This search looks for the biaxial strain in the (001) plane that brings the volume per atom of Na2IrO3 (C2/m) to 11.08 Å³ within 0.03 Å³, using VASP with PBE. You can choose from -4.5, -3, -1.5 and 0 %. Other settings cannot be run.

Running at 0 % first, we obtain 11.75 Å³. Running -3 % next gives 11.30 Å³. This setting was chosen because the value was too high and stretching a crystal usually gives it more volume. A linear estimate from the last two runs suggests -4.5 %. The nearest setting on offer is -4.5 %, and it gives 11.08 Å³. The result falls within the tolerance, which completes the search.

For reference, here are all of the runs from this section in the order they were made.

```
strain (%)	volume per atom (Å³)
0	11.75
-3	11.30
-4.5	11.08
```